### Adjusting strain along [100] under uniaxial stress to reach a chosen mean nearest-neighbour distance in Sr2TiTaO6 (P4/mmm)

Goal: a mean nearest-neighbour distance of 2.140 Å (within 0.003 Å) for Sr2TiTaO6 (P4/mmm), to be reached by adjusting the strain along [100] under uniaxial stress. All runs used PBE in VASP. We could run the calculations at -3, -1.5, 0, +1.5 and +3 %, and at no other settings.

Run 1 was made at -1.5 % and gave 2.135 Å.

So far the result was too low. It is known that stretching a crystal usually moves its atoms apart. On that basis +1.5 % was chosen next. It gave 2.149 Å.

From a straight line through the last two points, the target lay at about -0.4 %. At 0 %, the nearest available setting, the result was 2.148 Å.

The search stopped without success. Runs at the neighbouring settings -1.5 % and 0 % fell on either side of the target, 2.140 Å, both outside the tolerance. -1.5 % was the closer, with 2.135 Å. By linear interpolation the target corresponded to about -0.9 %.